**Target change in volume per atom in phosphorus-doped crystals**

Goal: find, among 16 phosphorus-doped crystals, a crystal whose change in volume per atom is within 0.20 % of 3.58 %. The change in volume per atom of each candidate is calculated separately with SevenNet-0+D3(BJ) in SevenNet 0.13.0.

Earlier calculations already provide the distance to the site's neighbours for each candidate. These values are:

```
candidate	crystal structure	defect	mean distance to neighbours (Å)
TiO2	P4_2/mnm	P-doped, cell of 24 atoms	2.36
CrSi2	P6_422	P-doped, cell of 27 atoms	2.48
Bi3Sb3Te5Se4	P1	P-doped, cell of 30 atoms	2.76
MgCdTe2	R3m	P-doped, +0.75% biaxial strain in the (0001) plane, cell of 28 atoms	2.50
TiSi2O6	C2	P-doped, cell of 36 atoms	2.25
Mg2Zn4Te3S3	P3m1	P-doped, cell of 36 atoms	2.42
In4TeSe2S	P3m1	P-doped, cell of 32 atoms	2.51
MoSnS4	P-6m2	P-doped, cell of 24 atoms	2.45
ZnCdTeSe	P3m1	P-doped, cell of 36 atoms	2.37
Li2MnO3	C2/m	P-doped, cell of 36 atoms	2.26
SiO2	P4_2/mnm	P-doped, cell of 24 atoms	2.05
IrS2	Pnma	P-doped, cell of 48 atoms	2.31
Si7SnC8	Cm	P-doped, cell of 32 atoms	2.20
Ga2TeSe	P-6m2	P-doped, cell of 32 atoms	2.35
WMoSe4	P-6m2	P-doped, −1.6% biaxial strain in the (0001) plane, cell of 24 atoms	2.43
AlN	zinc blende	P-doped, cell of 54 atoms	2.21
```

The search draws on a trend seen earlier for phosphorus-doped crystals: a larger distance to the site's neighbours mostly comes with a smaller change in volume per atom. For P-doped Mg2Zn4Te3S3, the first candidate, the change in volume per atom comes out at 0.17 %. Too low. Next is P-doped AlN, whose distance to the site's neighbours is smaller at 2.21 Å. Result: 2.71 %. Linear estimate from the last two results: a distance to the site's neighbours of about 2.14 Å. Nearest remaining candidate: P-doped Si7SnC8 (2.20 Å). Result: 3.47 %. This is the crystal the search was looking for.